A search among films with (001) faces for a given maximum atomic spin moment

The target is a maximum atomic spin moment of 1.78 μB, within 0.20 μB. There are 12 films with (001) faces to choose from. Each is calculated in turn with PBE in CP2K. The crystal structures were relaxed beforehand with another method, PBEsol.

The table below shows the density of states near the Fermi level for each candidate. The values come from earlier calculations.

| candidate | crystal structure | film | DOS within 0.2 eV of the Fermi level (states/eV per atom) |
|---|---|---|---|
| MnAlGe(001) | – | 12 Å, Al at the surface | 0.4 |
| MnSe(001) | – | 8 Å, Mn at the surface | 0.3 |
| NiSnTe2(001) | – | 13 Å, Ni at the surface | 0.9 |
| Co2Cu3(001) | Immm | 6.1 Å | 0.8 |
| HfMnAu(001) | – | 12 Å, Mn at the surface | 0.7 |
| Mn2AlGaGe2(001) | – | 12 Å, Ga at the surface | 0.4 |
| FeB(001) | Cmcm | 8.9 Å | 0.8 |
| CrSb2(001) | Pnnm | 7.8 Å | 0.5 |
| Fe3NiB4(001) | – | 8 Å, Ni at the surface | 0.6 |
| TiAlCo(001) | – | 8 Å, Ti at the surface | 0.9 |
| TaFe2MoSi4(001) | – | 9 Å, Ta at the surface | 0.6 |
| Ni2Pt(001) | – | 10 Å, Pt at the surface | 2.4 |

Earlier results for films with (001) faces show a trend. Those with a higher density of states near the Fermi level mostly have a smaller maximum atomic spin moment. We use this to guide the choice.

1. The search begins with CrSb2(001). Its maximum atomic spin moment is 4.10 μB.
2. The value exceeds the target. NiSnTe2(001), whose density of states near the Fermi level is higher at 0.9 states/eV per atom, is calculated next. It gives 0.00 μB.
3. A straight line through the last two results puts the target at a density of states near the Fermi level of about 0.7 states/eV per atom. Of the candidates left, HfMnAu(001) comes nearest, with 0.7 states/eV per atom. It gives 4.56 μB.
4. Too high. A crystal with a higher density of states near the Fermi level is next. Co2Cu3(001) has 0.8 states/eV per atom and gives 1.65 μB.

This is the crystal we were looking for. No more candidates are needed.